The aim is to find, among 11 crystals of space group Pmm2 that contain nitrogen, one with a shear modulus of 85.42 GPa, to within 8.00 GPa. The shear modulus is calculated with PET-OMAD-S in UPET 0.3.1, one candidate at a time. The table sets out the formation energy of every candidate, as known from earlier calculations.

```
candidate,formation energy (eV/atom)
Ti2WMoCN,-0.71
Ta3VW2N6,-1.05
GaInSbN,0.07
Ta5MoN6,-1.23
ZrNbN2,-1.47
Al4SbAs2N,-0.33
HfTi3C2N2,-1.49
TaVN2,-1.33
Al3Ga3P5N,-0.41
TaNbW2C2N2,-0.75
AlGa3Sb2N2,-0.06
```

The choice is guided by earlier results for crystals of space group Pmm2 that contain nitrogen: where the formation energy is higher, the shear modulus is mostly lower. Candidate one is AlGa3Sb2N2: 26.25 GPa. The last result is too low, so a crystal with a lower formation energy comes next: Al3Ga3P5N, at -0.41 eV/atom. It gives 48.61 GPa. Drawing a straight line through the last two points gives a formation energy of roughly -0.99 eV/atom. Nearest among the rest is Ta3VW2N6 (-1.05 eV/atom), yielding 196.07 GPa. A straight line through the last two results puts the target at a formation energy of about -0.57 eV/atom. Of those left, Ti2WMoCN comes nearest (-0.71 eV/atom) and gives 90.17 GPa. The search ends with this crystal, which meets the target after four runs.